# A search over the pressure for a target mean nearest-neighbour distance of ScTaSn2O6 (Fm-3m)

Using VASP at the r2SCAN level, I search for the pressure that brings the mean nearest-neighbour distance of ScTaSn2O6 (Fm-3m) to 2.1345 Å, with a tolerance of 0.0030 Å. The settings available to me were 0, 5, 10 and 20 GPa, and I have no results in between.

I begin at 0 GPa, where I find 2.1677 Å.

At this point my result was too high. It is known that pressure usually brings the atoms closer together, so the next setting I chose was 10 GPa, and it yielded 2.1362 Å. This is close enough to 2.1345 Å to meet the tolerance, and I stopped there.